NaLiPd6 (C2/m): finding the right biaxial strain in the (001) plane for a target volume per atom

Goal for NaLiPd6 (C2/m): find the biaxial strain in the (001) plane at which its volume per atom reaches 15.66 Å³, within 0.02 Å³. We calculate this with PET-OMat-S in UPET. The available settings are limited to -2, -1, 0, +1 and +2 %, and the answer must be sought among these.

The first run, at 0 %, gives 15.45 Å³.

The value so far is too low. Since stretching a crystal usually gives it more volume, the next run uses +2 %, which gives 15.66 Å³.

That meets the target: +2 % gives 15.66 Å³, after two runs.